### Which of the crystals of space group P-31m has the wanted effective hole mass

Using r2SCAN+D3(BJ) in VASP, we calculate the effective hole mass of 10 crystals of space group P-31m one by one until a value of 0.360 mₑ, within 0.020 mₑ, is found.

As a starting point, earlier calculations supply the band gap of each candidate, summarised below.

```
candidate  band gap (eV)
ScSiTe3              0.8
Zr2HfS6              1.2
SiBiTe3              1.0
InSiTe3              0.7
HfPt2S6              1.3
Zr2PtS6              1.5
AlSnTe3              0.8
GeSn2Se6             0.6
ZrPt2S6              1.2
GeBiTe3              0.5
```

For crystals of space group P-31m, earlier results indicate that the effective hole mass is mostly larger where the band gap is larger. The choice of candidates follows this trend.

Starting with Zr2HfS6, we obtain an effective hole mass of 0.793 mₑ.

To bring the value down, the next candidate is GeSn2Se6, with a smaller band gap, namely 0.6 eV. Its result is 0.405 mₑ.

A straight line through the last two results puts the target at a band gap of about 0.5 eV. Of the candidates left, GeBiTe3 comes nearest, at 0.5 eV, and it gives 0.372 mₑ.

This value lies within the tolerance of the target, so this crystal is the one we were looking for.